Finding a crystal with a given formation energy among crystals of four elements

The task: among 14 crystals of four elements, find one with a formation energy of -1.9587 eV/atom, give or take 0.0900 eV/atom. Each candidate is calculated separately with PBE, using VASP.

The table below lists the mean nearest-neighbour distance of each candidate, known from earlier calculations.

| candidate | structure | mean nearest-neighbour distance (Å) |
|---|---|---|
| Ba3Sr3Ge2S2 | P-4m2 | 3.08 |
| LuAl2GaO6 | Cm | 1.84 |
| La2AlFeO6 | R-3 | 2.03 |
| HfTiSn2O6 | Pmm2 | 2.01 |
| InCuSn2O6 | R3 | 2.06 |
| Al2GaIn9As12 | Cm | 2.60 |
| TiVWN3 | P3m1 | 2.10 |
| Zn2Cd2Te3Se | Fmm2 | 2.63 |
| SrFeNO2 | P4/mmm | 2.06 |
| SrHgPbSe3 | P-6 | 2.92 |
| HfPbSO2 | P4/mmm | 2.34 |
| NaAgGeO3 | Pmm2 | 1.93 |
| LaLu2YO6 | R32 | 2.20 |
| MgCdMo2O8 | P2 | 1.89 |

Earlier results for crystals of four elements show that those with a larger mean nearest-neighbour distance mostly have a higher formation energy. We use this to guide the choice.

We start with SrHgPbSe3, which gives -0.5347 eV/atom.

Too high a result points to a smaller mean nearest-neighbour distance, and HfPbSO2, at 2.34 Å, is calculated next, yielding -2.0196 eV/atom.

So HfPbSO2 is our answer, with -2.0196 eV/atom. We reached it in two runs.